**Picking a crystal by its change in volume per atom among phosphorus-doped crystals**

Take 11 phosphorus-doped crystals. We're looking for a change in volume per atom of 3.030 %, to within 0.200 %. We compute one candidate at a time, with MACE-MPA-0 in MACE.

We already know the distance to the site's neighbours of each candidate from earlier calculations. Here they are.

| candidate | crystal structure | defect | mean distance to neighbours (Å) |
|---|---|---|---|
| Ti2CN | P4/mmm | P-doped, cell of 32 atoms | 2.30 |
| SiGe5 | P6_3mc | P-doped, cell of 36 atoms | 2.44 |
| TiSiC2 | P6_3mc | P-doped, cell of 32 atoms | 2.25 |
| SiGe | zinc blende | P-doped, cell of 32 atoms | 2.41 |
| Si3Ge2 | Cm | P-doped, cell of 30 atoms | 2.37 |
| Al2InAs3 | C222 | P-doped, cell of 24 atoms | 2.45 |
| ScTaN2 | P6_3/mmc | P-doped, cell of 32 atoms | 2.36 |
| Ca4BiAs | I4mm | P-doped, cell of 30 atoms | 3.20 |
| TiV3O8 | Cmmm | P-doped, cell of 24 atoms | 2.36 |
| ScAlN2 | P3m1 | P-doped, cell of 36 atoms | 2.35 |
| TaNb3N4 | Cm | P-doped, cell of 24 atoms | 2.37 |

For phosphorus-doped crystals, a larger distance to the site's neighbours mostly goes with a smaller change in volume per atom. That is what earlier results show. So it guides our choice.

We start with P-doped Ca4BiAs. Its change in volume per atom comes out at −0.392 %. The value is too low, so we move to a smaller distance to the site's neighbours. We take P-doped Al2InAs3 (2.45 Å) and get −1.015 %. With P-doped Al2InAs3 we drifted away from the target. So there's more to it than the distance to the site's neighbours. Let's continue. With the result too low, the search moves to P-doped TiSiC2, whose distance to the site's neighbours is 2.25 Å, a smaller value. It yields 3.463 %. Draw a straight line through the last two results. Target at a distance to the site's neighbours of about 2.27 Å. So we take P-doped Ti2CN, whose distance to the site's neighbours is 2.30 Å. That gives 3.014 %. So this is the crystal we were looking for.